Setting the biaxial strain in the (0001) plane for a target density in Mg2Zn2SeS3 (P3m1)

Which biaxial strain in the (0001) plane brings the density of Mg2Zn2SeS3 (P3m1) to 3.429 g/cm³, give or take 0.007 g/cm³? Runs with PBEsol in VASP settle it. The available runs cover -1.6, -0.8, 0, +0.8 and +1.6 % and nothing in between.

A first run at 0 % returns 3.397 g/cm³. So far the result is too low, and stretching a crystal usually lowers its density. That points the search toward -0.8 %, where the value becomes 3.430 g/cm³.

This result falls inside the tolerance, and the search stops here. Between the runs, interpolation puts the exact value of 3.429 g/cm³ at about -0.776 %.